Which pressure gives KAlMo2O8 (P-3m1) a volume per atom of 15.5 Å³, within 0.1 Å³? We address this with optB88-vdW calculations in SIESTA. Calculations are available only at 0, 1.5, 3, 4.5 and 6 GPa.

Our first run uses 0 GPa and returns 15.7 Å³. The result to date is too high. The next step follows from the fact that pressure lowers the volume per atom. Setting 3 GPa gives 14.8 Å³. The target lies between the results at 0 GPa and 3 GPa, so the next run is at 1.5 GPa, between the two. It gives 15.2 Å³. The target of 15.5 Å³ lies between the results for 0 GPa and 1.5 GPa. These are neighbouring settings. Neither result lies within the tolerance. The closest is 0 GPa, with 15.7 Å³. Linear interpolation reaches the target at about 0.6 GPa.